Search among crystals of space group R3m for a target band gap

A band gap of 0.7 eV, within 0.1 eV, is the target of this search among 11 crystals of space group R3m. For each candidate, the band gap is obtained from a separate mBJ calculation in VASP 6.6.1. Relaxed structures from PBEsol served as input for the calculations reported here.

For all candidates, the mean atomic mass is available in advance, as listed below.

| candidate | mean atomic mass (u) |
|---|---|
| Zn3GaInO6 | 43 |
| CdPbSeS | 108 |
| Mg2Zn3SeS4 | 45 |
| SrAlInO4 | 42 |
| Zn2SeS | 60 |
| ZnAlGaO4 | 32 |
| K2TaNbO6 | 45 |
| Si4GeC5 | 25 |
| Al2GaIn2N5 | 42 |
| ZnCdO2 | 52 |
| ZnPbSeS | 96 |

Earlier results for crystals of space group R3m show that those with a higher mean atomic mass mostly have a smaller band gap. This is used to guide the choice of candidates. The first candidate is Zn3GaInO6, for which a band gap of 2.8 eV is obtained. This result is above the target, so a crystal with a higher mean atomic mass is taken next: ZnPbSeS, whose mean atomic mass is 96 u. It gives 0.7 eV. With this result inside the tolerance, the crystal is identified as the one sought, after two runs.